### Finding a crystal with a given work function among films that contain silicon

Our goal is a crystal with a work function of 3.30 eV, allowing 0.05 eV either way. There are 10 films that contain silicon to choose from, and each calculation, done with r2SCAN in VASP 6.6.1, covers one of them. From earlier calculations we already know the mean nearest-neighbour distance of every candidate:

```
candidate      crystal structure    film  mean nearest-neighbour distance (Å)
WMoSi3Ge(010)               Amm2   9.1 Å                                2.532
MoSiGe(010)                 Fdd2   6.6 Å                                2.520
CoPtSiGe(010)             Pmc2_1  18.1 Å                                2.303
ZrTiSi4(001)                P2/c   4.3 Å                                2.460
NiSi(001)                   Pnma   5.5 Å                                2.224
SrScSi4(100)               I-4m2   8.4 Å                                2.522
PtSi(001)                   Pnma  11.8 Å                                2.402
TiCoSiGe(100)             Pmn2_1   7.6 Å                                2.369
ZrSi(001)                   Pnma   7.9 Å                                2.564
SrSi2(001)                P4_332   4.9 Å                                2.609
```

Among films that contain silicon, a larger mean nearest-neighbour distance has mostly gone with a smaller work function in earlier results, which tells us where to look.

Our first calculation is for MoSiGe(010), and it gives a work function of 4.26 eV.

Since the result exceeds the target, the next candidate has a larger mean nearest-neighbour distance. This is ZrSi(001) (2.564 Å), which gives 3.92 eV.

Too high a result points to a larger mean nearest-neighbour distance, and SrSi2(001), at 2.609 Å, is calculated next, yielding 3.31 eV.

This crystal meets the target, and we have found it after three runs.